Calculations with PBEsol in VASP were used to determine at which biaxial strain in the (001) plane the mean nearest-neighbour distance of RbAuSe (Cmcm) comes to 2.7850 Å, within 0.0004 Å. Runs are available at 0, +1.5, +3 and +4.5 % and at no other settings, which means the setting in question can only be one of these.

Starting at 0 %, the calculation gives 2.7598 Å. It is known that stretching a crystal usually moves its atoms apart. With the current value too low, this pointed the search toward +1.5 %, and the run there gave 2.7757 Å. Drawing a straight line through the two most recent points puts the target at roughly +2.4 %, and the run at +3 %, the nearest available setting, yields 2.7852 Å. This satisfies the tolerance, and the search is complete.